At which biaxial strain in the (0001) plane does the volume per atom of CdH2O2 (P-3m1) reach 9.627 Å³? A deviation of 0.010 Å³ is allowed. The runs use r2SCAN+D3(BJ) in GPAW. The settings at which a calculation may be performed are restricted to -1, -0.5, 0, +0.5 and +1 %.

The search begins at 0 %. There the value is 9.738 Å³.

So far the result was too high. It is known that stretching a crystal usually gives it more volume. That pointed to −1 % as the next setting. The run gave 9.632 Å³. This is within the tolerance. The search ends here.